### Search over strain along [001] under uniaxial stress for a set mean nearest-neighbour distance of LiGaO2 (P4/mmm)

The question is which strain along [001] under uniaxial stress brings the mean nearest-neighbour distance of LiGaO2 (P4/mmm) to 1.9164 Å, within 0.0030 Å. Calculations with LDA in Quantum ESPRESSO answer it. The available settings are -1.6, -0.8, 0, +0.8 and +1.6 %. No others can be run.

Starting at 0 % yields 1.8847 Å. The value so far is too low. It is known that stretching a crystal usually moves its atoms apart. This points to +0.8 %. The run there gave 1.8998 Å. A straight line through the last two runs reaches the target near +1.68 %. The nearest available setting is +1.6 %. It gives 1.9148 Å. This is close enough to 1.9164 Å. The search is complete.